To find which of 16 crystals that contain calcium has a band gap of 0.8 eV within 0.1 eV, candidates are calculated singly with RPBE in VASP. The crystal structures were relaxed beforehand with PBEsol. The table lists the known mean atomic mass of every candidate.

```
candidate              mean atomic mass (u)
SrCa (Pmma)                           63.85
Ba3CaNb2O9 (P6_3/mmc)                 52.12
Ca4SiGe (P4/mmm)                      43.50
CaZnCdO3 (P3m1)                       44.31
Ca2SiO4 (P2_1/c)                      24.61
CaAu5 (F-43m)                        170.82
CaCrS4 (I4_1/amd)                     36.72
CaCrSe4 (I4_1/amd)                    67.99
CaHfAg2Sn4 (P4/mmm)                  113.64
Ca3La3CdPb (R-3m)                    107.07
Ca3Li3CdPb (R-3m)                     57.58
RbCaI3 (Pnma)                        101.25
CaH2 (Pnma)                           14.03
CaInAs (P3m1)                         76.61
BaCa2As2 (Cmc2_1)                     73.47
CaCrO4 (I4_1/amd)                     26.01
```

Earlier results for crystals that contain calcium show that those with a higher mean atomic mass mostly have a smaller band gap. This trend guided the choice of candidates.

First, CaCrSe4 is calculated: 0.0 eV.

The result falls short of the target. CaZnCdO3, whose mean atomic mass is lower at 44.31 u, follows and gives 0.8 eV.

This is the crystal that was looked for, and the search ends.